Which of these 12 crystals of space group I4/mmm has a transverse speed of sound of 2.822 km/s, within 0.080 km/s? I answered this with SevenNet-l3i5 calculations in SevenNet 0.13.0, one candidate after another. I list the volume per atom of each candidate here, as known from earlier calculations.

| candidate | volume per atom (Å³) |
|---|---|
| Ni2RuSi6 | 13.92 |
| Sr2Ti2P2OF2 | 17.44 |
| Mg2Bi | 25.73 |
| FeSiGe | 13.34 |
| Zr2HfN3 | 12.07 |
| Mn5CoPt2 | 12.47 |
| Co2NiCu | 11.10 |
| Al2Co2Cu | 12.39 |
| TaNb2C3 | 11.37 |
| Ba2Sr2P2O | 28.79 |
| Zr3C2N | 12.91 |
| Sc2InN3 | 12.03 |

I rely on a trend seen in earlier results for crystals of space group I4/mmm: those with a larger volume per atom mostly have a lower transverse speed of sound. For Mn5CoPt2, the first candidate, I get 2.479 km/s. To bring the value up I go to a smaller volume per atom: Co2NiCu at 11.10 Å³ gives 3.051 km/s. The last two results define a straight line that reaches the target at a volume per atom of about 11.65 Å³. Of the candidates not yet calculated, TaNb2C3 (11.37 Å³) is closest, and its result is 4.079 km/s. The rule of thumb fails for TaNb2C3: the result moved away from the target. Clearly the volume per atom is not all that matters. I keep searching. To bring the value down I go to a larger volume per atom: Al2Co2Cu at 12.39 Å³ gives 2.864 km/s. That matches the target of 2.822 km/s, so the search ends here after four runs.